# Working out the strain along [0001] under uniaxial stress needed for a given phonon-limited electron mobility at 300 K along the stress in GaN (wurtzite)

We wanted to find the strain along [0001] under uniaxial stress at which GaN (wurtzite) had a phonon-limited electron mobility at 300 K along the stress of 1006.77 cm²/(V s), give or take 30.00 cm²/(V s). For that we ran PBEsol in Quantum ESPRESSO. Mobilities combine HSE06 bands (VASP) with GGA electron–phonon couplings (Quantum ESPRESSO). Only the settings -3, -2, -1 and 0 % are admissible for the calculations.

To begin with we ran at 0 %, and the result was 1499.81 cm²/(V s). That first run, at the outermost setting, gave a value that was too high. Nothing lay past it, so we went the other way to −1 %, and the result was 1348.44 cm²/(V s). Joining the last two results with a straight line pointed to about −3.3 % for the target. The run at −3 %, the nearest available setting, gave 990.88 cm²/(V s). That landed within the tolerance, which ended the search.

To keep track, we put all of those runs into one table, in the order we ran them.

```
strain (%),phonon-limited electron mobility at 300 K along the stress (cm²/(V s))
0,1499.81
-1,1348.44
-3,990.88
```